For WTeS (R3m), a minimum direct gap of 1.381 eV is targeted, with a tolerance of 0.006 eV. The biaxial strain in the (0001) plane is varied, and each setting is calculated with LDA in FLEUR. The structures were not relaxed at the level used here. They were relaxed beforehand with PBE+D3(BJ). Each calculation must use one of the settings -0.5, 0, +0.5 and +1 %. Settings outside this list are not available.

A first calculation is made at -0.5 %. It yields 1.339 eV. The first run was made at an extreme setting. Its result was too low. This left only the settings on one side as candidates. The next choice was 0 %, which gave 1.378 eV. With this result, the target of 1.381 eV is met within the tolerance. The search is complete.